One at a time, 10 films that contain lithium are calculated with PBE in the unnamed plane-wave code until one shows a minimum direct gap of 3.48 eV, within 0.10 eV. Values of the mean nearest-neighbour distance for all candidates are available from earlier calculations and appear below.

```
candidate          crystal structure                     film  mean nearest-neighbour distance (Å)
LiMgP(10-10)                   P-62m                   11.3 Å                               2.5301
Li4CuAgSb2(11-20)                R3m                    4.6 Å                               2.6360
Li2ClF(11-20)                   P3m1                    7.1 Å                               1.9412
Li4CdP2(11-20)                  R-3m                   10.9 Å                               2.4488
Li5Zn7Cu2P7(110)                   –  14 Å, Cu at the surface                               2.4380
Na3LiI4(10-10)                  R-3m                    5.2 Å                               2.9633
Li5Zn7Ag2P7(110)                   –  14 Å, Ag at the surface                               2.4685
LiCuS(11-20)                P6_3/mmc                    7.8 Å                               2.2980
Ca4LiGaAs4(010)                   Cm                    6.4 Å                               2.6579
Li2NbBiO6(11-20)                 R-3                    7.9 Å                               1.9474
```

The choice is guided by earlier results for films that contain lithium: in these, a larger mean nearest-neighbour distance mostly comes with a smaller minimum direct gap.

The first candidate is Li4CdP2(11-20), and its minimum direct gap comes out as 0.98 eV. Since the result is too low, the next candidate has a smaller mean nearest-neighbour distance. This is Li2NbBiO6(11-20), at 1.9474 Å, and it gives 1.01 eV. Too low a result calls for a smaller mean nearest-neighbour distance, and Li2ClF(11-20), with 1.9412 Å, gives 5.61 eV. No crystal was found. According to the guiding rule and the values computed so far, the wanted structure should have a mean nearest-neighbour distance between 1.9412 Å and 1.9474 Å, but no untried candidate has a value in that range. The closest result was the 5.61 eV obtained for Li2ClF(11-20).